Among 14 crystals that contain sulfur, I looked for one with a longitudinal speed of sound of 5.423 km/s within 0.100 km/s, calculating the longitudinal speed of sound with SevenNet-0 in SevenNet 0.13.0 for one candidate at a time. I list below the mean atomic mass of each candidate, which is known in advance.

```
candidate,mean atomic mass (u)
Mg3Zn2CdS6 (Pm),42.4
Hg3TeS2 (P3m1),132.2
Zr2Sn2Te3SeS4 (Pm),84.2
HfSnSO2 (P4/mmm),72.3
ZnCd2HgS4 (Cm),77.4
MgZn2CdS4 (P3m1),49.5
Hf2Te2SeS (C2/m),120.5
Ba4Zr2Hf2S11O (I4/mmm),72.9
ZnBeS2 (P3m1),34.6
HgS (zinc blende),116.3
Mg4CuS5 (I4/mmm),32.1
Cs2Ga2SO3 (R-3m),60.7
Rb4Ni3Pd3S8 (C2),60.8
Lu2VAsS8 (I-4m2),61.0
```

Within crystals that contain sulfur, earlier calculations show that the longitudinal speed of sound mostly moves against the mean atomic mass, such that a higher mean atomic mass means a lower longitudinal speed of sound. The search followed this trend.

My first calculation was for ZnBeS2, giving 6.112 km/s.

This is too high, so I turned to a crystal with a higher mean atomic mass: MgZn2CdS4, whose mean atomic mass is 49.5 u. It gave 4.927 km/s.

Drawing a straight line through the two most recent points, I expect the target at a mean atomic mass of roughly 43.3 u. I therefore calculated Mg3Zn2CdS6, whose mean atomic mass of 42.4 u is the closest left, and obtained 5.333 km/s.

With this result inside the tolerance, I identified this crystal as the one sought.